This section describes how I searched 10 films that contain oxygen for a band gap of 3.308 eV (within 0.200 eV), computing the band gap for each candidate in turn with PBE in Quantum ESPRESSO.

Earlier calculations provide the mean nearest-neighbour distance for each candidate, as listed in the following table.

```
candidate      crystal structure                    film  mean nearest-neighbour distance (Å)
Ge3Se2O4(001)                  –  9 Å, Se at the surface                               1.9727
HfSnO4(100)              P-42_1m                   4.8 Å                               1.9904
Y2O3(010)                   Pbcn                   8.7 Å                               2.1978
Ga2O3(001)                  C2/m                  22.9 Å                               1.8788
LiGeBO4(100)                 I-4                   6.8 Å                               1.5852
Ti4O5(100)                  I4/m                   6.6 Å                               1.9823
SiGeO4(010)                   Cc                   4.4 Å                               1.6590
LaNbO4(001)               I4_1/a                  11.7 Å                               1.9653
Al2O3(0001)                 R-3c                  13.1 Å                               1.8301
Si4SO7(110)                    –  12 Å, S at the surface                               1.6504
```

Among films that contain oxygen, a larger mean nearest-neighbour distance has mostly gone with a smaller band gap in earlier results, and I chose candidates accordingly. The band gap of Si4SO7(110), the first candidate, is 3.081 eV. To raise the result, I turned to LiGeBO4(100), which has a smaller mean nearest-neighbour distance of 1.5852 Å. Its result is 3.364 eV. That is within the tolerance of the target, and I stopped the search at this crystal.